## Screening crystals of two elements for a target density

This search covers 12 crystals of two elements. We seek a density of 6.1 g/cm³ within 0.2 g/cm³. Each candidate is calculated in turn with rev-vdW-DF2 in VASP. The table lists the mean atomic mass of each candidate, which is already known.

| candidate | structure | mean atomic mass (u) |
|---|---|---|
| InSe | R-3m | 97 |
| SiSe2 | rutile | 62 |
| SbSe | P-3m1 | 100 |
| AlSe | P-6m2 | 53 |
| InCd | Cmmm | 114 |
| HgS | Pnma | 116 |
| FeTe2 | Pnnm | 104 |
| InSe | P6_3/mmc | 97 |
| TiS2 | R-3m | 37 |
| CuSn | NiAs type | 91 |
| Ge6O | P-31m | 65 |
| CO2 | Pbcn | 15 |

The choice follows a trend from earlier results for crystals of two elements: where the mean atomic mass is higher, the density is mostly higher.

We start with HgS. It gives 7.8 g/cm³.

Too high, so a crystal with a lower mean atomic mass is tried: CuSn, at 91 u, which gives 7.8 g/cm³.

Since the value is too high, we try Ge6O. Its mean atomic mass of 65 u is lower. The result is 6.0 g/cm³.

The tolerance is met. The search is complete after three runs.